Search across films with (111) faces for a given ionisation energy

Among 11 films with (111) faces, we look for one whose ionisation energy lies within 0.09 eV of 4.30 eV. The calculations use SIESTA at the PBEsol level, one candidate at a time. The candidates and their band gap, as found in earlier calculations, are as follows.

| candidate | crystal structure | film | band gap (eV) |
|---|---|---|---|
| Cs2TeCl6(111) | Fm-3m | 12.0 Å | 2.5 |
| Rb2SnCl6(111) | Fm-3m | 5.8 Å | 2.6 |
| Si4Cl(111) | – | 13 Å, H-capped, Cl at the surface | 0.8 |
| Si4Br(111) | – | 13 Å, H-capped, Br at the surface | 0.7 |
| Si4H(111) | – | 13 Å, H-capped, H at the surface | 0.9 |
| Ge(111) | diamond | 13.1 Å, H-capped | 0.4 |
| Si(111) | diamond | 15.7 Å, H-capped | 0.8 |
| Ba2Si(111) | antifluorite | 13.9 Å | 0.5 |
| Na2PtH6(111) | Fm-3m | 12.5 Å | 3.6 |
| Si4F(111) | – | 13 Å, H-capped, F at the surface | 0.7 |
| Cs2TiCl6(111) | Fm-3m | 5.9 Å | 2.3 |

The search draws on a trend seen in earlier results for films with (111) faces, where a larger band gap mostly comes with a higher ionisation energy.

1. We begin with Si4Br(111), which gives 5.03 eV.
2. Since the value is too high, Ge(111) is tried next because of its smaller band gap of 0.4 eV. Its result is 4.33 eV.

This is the crystal the search was looking for, so it ends here.